### Dependence of the mean nearest-neighbour distance of Ca (fcc) on the share of Ca replaced by Ag and search for a target value

The aim is to identify the share of Ca replaced by Ag for which the mean nearest-neighbour distance of Ca (fcc) equals 3.20 Å to within 0.04 Å. This is addressed by calculations with GPAW at the PW91 level. The settings accessible to the calculations are restricted to 0, 25, 50, 75 and 100 %.

The initial run is performed at 75 % and gives 3.10 Å.

A second run is required because the first value lies below the target and a single point does not indicate the direction. At 25 %, 3.56 Å is obtained.

With the target between the values obtained at 25 % and 75 %, the next run is placed at 50 % and gives 3.21 Å.

This is within the tolerance of the target, 3.20 Å, and the search was ended after three runs.

The setting that would give exactly 3.20 Å is estimated by interpolation to be about 52.3 %.